The biaxial strain in the (001) plane at which TlAgI2 (I4/mcm) reaches the density I was after

At which biaxial strain in the (001) plane does the density of TlAgI2 (I4/mcm) come to 7.41 g/cm³, within 0.01 g/cm³? I tried to answer this with PBEsol calculations in VASP 6.6.1. The settings available to me were limited to -1, -0.5, 0, +0.5 and +1 %.

The first calculation, at 0 %, comes out at 7.37 g/cm³. So far the value was too low. It is well established that stretching a crystal usually lowers its density, so the next setting to try was -0.5 %, and it gave 7.41 g/cm³. Since this is within the tolerance, there was no need for another run.